At which pressure does the mean nearest-neighbour distance of InAuO (Cmme) reach 2.1061 Å, within 0.0020 Å? We answer this with r2SCAN calculations in VASP. Only 0, 3, 6, 9 and 12 GPa can be chosen as settings for a run.

We start at 0 GPa and obtain 2.1333 Å. The value so far is too high. Since pressure usually brings the atoms closer together, the next run uses 3 GPa, which gives 2.1165 Å. The linear estimate from the two latest results is about 4.9 GPa. The closest setting to that is 6 GPa, which gives 2.1053 Å. That is within the tolerance, and the search ends here.